The question addressed here is at which share of Mg replaced by Zn the mean nearest-neighbour distance of MgI2 (CdI2 type) reaches 2.833 Å, within 0.004 Å, and calculations with UPET 0.3.1 at the PET-MAD-S 1.6+D3(BJ) level are used to answer it. It should be kept in mind that the available settings are limited to 0, 25, 50, 75 and 100 %.

At 50 %, the initial calculation yields 2.861 Å. The result exceeds the target, but one run alone does not reveal which way to move, so a further calculation at 25 % follows and gives 2.878 Å. On a linear estimate the target lies at about 91 %, and at 100 %, the nearest setting available, one obtains 2.835 Å. The result is therefore close enough to the target, and the search concluded after three runs.